Which of 12 crystals that contain nitrogen has a minimum direct gap of 3.4 eV, within 0.1 eV? We calculate the minimum direct gap for one candidate at a time, with HSE06@PBE in GPAW. The geometries are those relaxed with PBEsol, not with the method used for the values. Each candidate comes with a known mean atomic mass, listed below.

```
candidate  structure  mean atomic mass (u)
Al2GaN3         Imm2                  27.6
AlBN2             C2                  16.5
HfSi2N4           Cc                  41.5
HfSi5N8          I-4                  30.8
Sr3AsN         Pm-3m                  70.4
Al4GaInN6       P3m1                  31.4
InAlN2         P-4m2                  42.5
Ga3AlN4        P-43m                  36.5
Al2InB5N8      I-4m2                  20.9
SrZnNF        P4/nmm                  46.5
Al2Ga2PN3         Pm                  33.3
Li3N        P6_3/mmc                   8.7
```

For crystals that contain nitrogen, earlier results link the two properties: when the mean atomic mass is higher, the minimum direct gap is mostly smaller. We choose candidates with this in mind. InAlN2 goes first. It gives 2.3 eV. Below the target. Next comes HfSi5N8, with a lower mean atomic mass of 30.8 u. It gives 4.9 eV. Fit a straight line to the last two results. The target sits at a mean atomic mass of about 37.5 u. Ga3AlN4, with 36.5 u, is the best match left and yields 3.6 eV. The result lies above the target. The next candidate needs a higher mean atomic mass. We take HfSi2N4 (41.5 u) and get 3.3 eV. That matches the target of 3.4 eV, and we stop here after four runs.